Using VASP at the LDA level, we search for the biaxial strain in the (001) plane that brings the density of SiGeO4 (P2_1) to 3.138 g/cm³ within 0.010 g/cm³. Runs are available at 0, +1, +2 and +3 % and at no intermediate values.

The first run, at 0 %, gives 3.300 g/cm³. The value so far is too high. Since stretching a crystal usually lowers its density, the next run uses +1 % and gives 3.238 g/cm³. Linear estimation from the last two points suggests about +2.6 %, so +3 % is run next, yielding 3.112 g/cm³. The target lies between the results at +1 % and +3 %, so +2 % is next. It gives 3.175 g/cm³. The search ends without a match. Results for +2 % and +3 %, which are adjacent settings, bracket the target of 3.138 g/cm³, but both fall outside the tolerance. Of the two, +3 % comes closest at 3.112 g/cm³. Linear interpolation places the target near +2.6 %.